The question is which strain along [001] under uniaxial stress brings the mean nearest-neighbour distance of W2MoO9 (Cmmm) to 1.893 Å within 0.001 Å. I calculate this with PET-MAD-S 1.6 in UPET. My calculations cover -1.6, -0.8, 0, +0.8 and +1.6 % and nothing else.

The first run, at 0 %, gives 1.896 Å.

The value so far is too high. Since stretching a crystal usually moves its atoms apart, I moved to -0.8 %, which gave 1.889 Å. The search ends without a match. The target, 1.893 Å, falls between the results for the neighbouring settings -0.8 % and 0 %, and neither result is within the tolerance. My best run is 0 %, with 1.896 Å. A linear estimate between the two gives about -0.34 %.